## Progress on finding a wanted maximum zone-centre phonon frequency without LO shift among crystals that contain indium

This report follows a search among 11 crystals that contain indium. The target is a maximum zone-centre phonon frequency without LO shift of 1244 cm⁻¹ within 20 cm⁻¹, and we calculate each candidate with r2SCAN in the unnamed code.

The table shows the mean nearest-neighbour distance of every candidate, taken from earlier calculations.

```
candidate          mean nearest-neighbour distance (Å)
Sc2AlIn2N5 (R3m)                                  2.22
In6AsP5 (C222)                                    2.57
Al3In (I4/mmm)                                    2.96
AlGaInAs3 (P3m1)                                  2.48
YSc3InN5 (Imm2)                                   2.27
InBr (Cmcm)                                       2.99
LaScIn2O6 (P-6m2)                                 2.17
ScInTe2 (R-3m)                                    3.06
Al3Ga2InP6 (P31m)                                 2.38
In3BN4 (P-43m)                                    1.84
InBO3 (R-3c)                                      1.54
```

The search relies on earlier results for crystals that contain indium, in which a larger mean nearest-neighbour distance mostly comes with a lower maximum zone-centre phonon frequency without LO shift.

We start with InBr, which gives 96 cm⁻¹.

The result is too low, so we move to a crystal with a smaller mean nearest-neighbour distance: InBO3, with 1.54 Å. It gives 1239 cm⁻¹.

This is the crystal in question, and the search ends after two runs.